Among 11 crystals that contain aluminium, one with a Young's modulus of 248 GPa within 9 GPa is sought. The calculations use LDA in CP2K, one candidate at a time.

Listed here is formation energy for the candidates, as found in earlier calculations.

```
candidate                 formation energy (eV/atom)
AlGaIn2Bi2As2 (Pmm2)                           -0.09
Al3BP2N2 (P-4m2)                               -0.94
Al3GaH12 (R-3m)                                -0.08
AlGa2InSb4 (Pm)                                -0.14
Al2Co (antifluorite)                           -0.30
AlGaSbAs (I2_12_12_1)                          -0.28
AlGa4As5 (I-4)                                 -0.36
AlGaIn4As2P4 (C222)                            -0.29
LaAl2 (cubic Laves)                            -0.51
GaAlN2 (P3m1)                                  -1.29
YAlO3 (cubic perovskite)                       -3.61
```

For crystals that contain aluminium, earlier results indicate that Young's modulus mostly falls where formation energy is higher. The search uses this to pick candidates.

1. For the first candidate, YAlO3, the Young's modulus comes out at 393 GPa.
2. Too high. Next is GaAlN2, whose formation energy of -1.29 eV/atom is higher, with a result of 297 GPa.
3. From the last two results, a straight line points to a formation energy of about -0.11 eV/atom. Closest to that is AlGaIn2Bi2As2, with -0.09 eV/atom, which gives 66 GPa.
4. Next, Al3BP2N2 is chosen, since its formation energy of -0.94 eV/atom lies nearest to the -1.04 eV/atom given by a straight line through the last two results. It gives 247 GPa.

The search is complete after four runs, since this crystal meets the target.